## Searching crystals that contain lead for a target maximum zone-centre phonon frequency without LO shift

I looked for a crystal among 9 crystals that contain lead with a maximum zone-centre phonon frequency without LO shift of 214 cm⁻¹, give or take 30 cm⁻¹. Each candidate was calculated in turn with PET-OMat-S in UPET.

For each candidate the mean atomic mass is already known and given here.

| candidate | structure | mean atomic mass (u) |
|---|---|---|
| ZrCuPb2 | P4/nmm | 142.3 |
| Hg2Pb2Se3S | Pm | 135.6 |
| GdInPb | P6_3/mmc | 159.8 |
| HfFe2PbO6 | R3 | 59.3 |
| Pb5TeSe4 | R-3m | 147.9 |
| Si5PbN8 | R-3m | 32.8 |
| Ge2SnPb | P-4m2 | 117.8 |
| Ru4Ge3Pb | R3 | 103.7 |
| ZnWPb2O6 | Fm-3m | 76.0 |

Among crystals that contain lead, a higher mean atomic mass has mostly gone with a lower maximum zone-centre phonon frequency without LO shift in earlier results, so I let that guide which candidate to try.

First candidate: GdInPb, with 119 cm⁻¹. That is too low, so next is a crystal with a lower mean atomic mass: Pb5TeSe4, with 147.9 u. It gives 147 cm⁻¹. Drawing a straight line through the last two results points to a mean atomic mass near 119.4 u. I ran Ge2SnPb, with 117.8 u, and got 203 cm⁻¹. This is the crystal I was looking for, so the search ends here.